For SiGe3 (P-4m2), which pressure brings the change in volume per atom to -2.56 %, give or take 0.30 %? We find out by running PBEsol in GPAW. Keep in mind that the runs are limited to 2, 4, 6 and 8 GPa.

At 8 GPa, the first result is -8.29 %. We started at the edge of the range and landed too low. From here the search can only go one way, so we try 4 GPa. This gives -4.62 %. Going by a straight line through the two latest runs, the target sits at about 1.8 GPa. We run at 2 GPa and obtain -2.46 %. This is within the tolerance, and no further runs are needed.